**Searching crystals of four elements for a chosen isotopically pure lattice thermal conductivity at 300 K**

Which of 15 crystals of four elements has an isotopically pure lattice thermal conductivity at 300 K of 36 W/(m K), to within 1 W/(m K)? We calculate the isotopically pure lattice thermal conductivity at 300 K for one candidate at a time, using PBEsol in the unnamed code.

Here is the transverse speed of sound of each candidate, as found in earlier calculations.

```
candidate	structure	transverse speed of sound (km/s)
AlIn5As3P3	P3m1	2.52
Al2In2SbP3	Amm2	2.81
Ga2In2Bi3As	Pmm2	1.61
AlGaIn2Sb4	P-4m2	2.10
Zn2SiGeSb4	I-4	2.37
AlGaBiAs	P3m1	2.08
Al2GaSbAs2	P3m1	2.81
Al2Ga2SbAs3	Amm2	2.81
Zn5CdSe2S4	P3m1	2.44
AlGa2AsP2	Imm2	3.44
Ga6Sb2AsP3	P3m1	2.86
Hg3TeSeS	Imm2	1.31
Zn3CdSeS3	P3m1	2.40
Al2In2SbAs3	Amm2	2.45
InAgHg2Te4	I-42m	1.43
```

Among crystals of four elements, a higher transverse speed of sound has mostly gone with a higher isotopically pure lattice thermal conductivity at 300 K in earlier results, and this helps us decide what to try next.

The search starts with Al2In2SbP3, for which we obtain 17 W/(m K).

The result is below the target, so the next candidate should have a higher transverse speed of sound. We choose AlGa2AsP2, with 3.44 km/s, and get 36 W/(m K).

This is within the tolerance, so this crystal is the one we were looking for.